Here the uniaxial stress of SnF2 (P4_12_12) should come out at -0.07 GPa, within 0.01 GPa. The unknown is the strain along [100] under uniaxial stress. We search for it with PET-OMat-S runs in UPET 0.3.1. Calculations can be run at -1.6, -0.8, +0.8 and +1.6 %, and at no other setting.

To begin, we take +1.6 %. This yields 0.15 GPa. The result so far is too high. Physics gives a guide here: more stretching needs more tensile stress. Following it, we choose -0.8 % and obtain -0.07 GPa. That is close enough to -0.07 GPa. The search stops after two runs.